Which biaxial strain in its plane gives WMoSe2S2 (single layer) the wanted electron affinity

Calculations with PBEsol in GPAW determine at which biaxial strain in its plane the electron affinity of WMoSe2S2 (single layer) reaches 3.755 eV, to within 0.008 eV. No setting other than -0.8, 0, +0.8 and +1.6 % can be run.

The first run, at 0 %, gives 3.772 eV. The value lies above the target. With one point the direction is unknown, so a second run follows at +0.8 %, giving 3.904 eV. Wrong direction. The run at -0.8 %, on the other side, gives 3.751 eV. This matches the target within the tolerance. The search ends here, after three runs. An interpolation between runs puts the setting for exactly 3.755 eV near -0.648 %.